Pressure as a control on the lattice parameter c of In2Ge2O7 (C2/m)

My aim in this section is to find the pressure at which In2Ge2O7 (C2/m) attains a lattice parameter c of 4.858 Å, to within 0.007 Å. The calculations were done with PBEsol, using VASP 6.6.1. Calculations are available only at the following settings: 0, 5, 10 and 15 GPa.

At 0 GPa, the starting point, the result is 4.961 Å. The value so far is too high. Since pressure usually shortens the lattice parameters, I move to 5 GPa, which gives 4.907 Å. The straight line through the previous two results meets the target near 9.5 GPa. I chose 10 GPa as the closest setting and obtained 4.863 Å. This meets the target of 4.858 Å within the tolerance, which concludes the search.